**Selecting from crystals of space group R-3m that contain carbon by c-axis Drude plasma energy**

Among 10 crystals of space group R-3m that contain carbon, we look for a c-axis Drude plasma energy of 2.0 eV, allowing 0.1 eV. Candidates are calculated one after another with PBEsol in the unnamed plane-wave code.

We start from the volume per atom of the candidates, as found in earlier calculations.

```
candidate,volume per atom (Å³)
Ti3C2,11.776
NbVC2,9.901
Zr3C2,15.262
V2GaC,11.700
Zr2CN,12.280
Ti2AlC,13.688
Hf2CO,11.971
NbAlC2,10.338
Hf3C2,14.564
Ti2GaC,13.317
```

In earlier results for crystals of space group R-3m that contain carbon, candidates with a larger volume per atom were mostly those with a lower c-axis Drude plasma energy. This informs which one we try next. The first candidate is Hf3C2, with a c-axis Drude plasma energy of 2.7 eV. The result is above the target. Next is Zr3C2, with a larger volume per atom of 15.262 Å³, giving 2.1 eV. This crystal is the one we were looking for, and the search ends here after two runs.